The goal is to find, among 12 crystals that contain oxygen, a crystal with a Young's modulus of 65.43 GPa. A deviation of 4.00 GPa is accepted. The Young's modulus of each candidate is computed separately with rVV10 in the unnamed code. The formation energy of each candidate is known from earlier calculations. The values are listed below.

\begin{tabular}{lrr}
\hline
candidate & structure & formation energy (eV/atom) \\
\hline
CrW2MoO12 & Cm & -2.07 \\
GeSnO2 & P4mm & -1.32 \\
BiSbAs2O8 & Pm & -1.37 \\
NiO2 & CdI2 type & -0.87 \\
CdSnO2 & Cmc2\_1 & -1.25 \\
TeCO & R3m & -0.19 \\
SeCO & R3m & -0.39 \\
SnO & Pmn2\_1 & -1.37 \\
CSO & R3m & -0.66 \\
WMoO6 & Pmn2\_1 & -2.17 \\
TiSnPb2O6 & P4mm & -2.02 \\
CO2 & Pa-3 & -1.45 \\
\hline
\end{tabular}

The choice of candidates follows a trend seen in earlier results for crystals that contain oxygen. In these, a higher formation energy usually comes with a lower Young's modulus.

First, WMoO6 is calculated. The result is 116.36 GPa. The result exceeds the target. So we choose BiSbAs2O8, whose formation energy is higher at -1.37 eV/atom. Its result is 67.02 GPa. This crystal meets the requirement. The search ends after two runs.